Share of Te replaced by Se needed for a chosen volume per atom in LiScTe2 (R3m)

At which share of Te replaced by Se does the volume per atom of LiScTe2 (R3m) reach 26.51 Å³, within 0.30 Å³? Calculations with PET-OMat-S+D3(BJ) in UPET are used to find out. Runs can be done only at 0, 25, 50, 75 and 100 %, and at no other settings.

First up is 0 %, giving 31.86 Å³. Run one used an extreme setting, and its value was too high. That leaves settings on one side only, and 25 % comes next, giving 29.71 Å³. The result moved toward the target without reaching it, so 75 % comes next. It gives 26.68 Å³. That is within tolerance of the target, so the search stops here after three runs.